Lattice parameter a of YAl2 (cubic Laves) as a function of share of Y replaced by La

The aim is to find the share of Y replaced by La at which the lattice parameter a of YAl2 (cubic Laves) reaches 5.57 Å, within 0.01 Å. This is determined from PBE calculations in VASP. Only the following settings can be computed: 0, 25, 50, 75 and 100 %.

At 100 %, the first calculation gives 5.76 Å. The first run used the setting at one end of the range. Its value was too high. Only settings on one side are left, so 75 % is next. It gives 5.71 Å.

From a straight line through the two latest points, the target lies at about 5 %. At 0 %, the nearest setting, the result is 5.57 Å. This run is within the tolerance. No further settings are tried.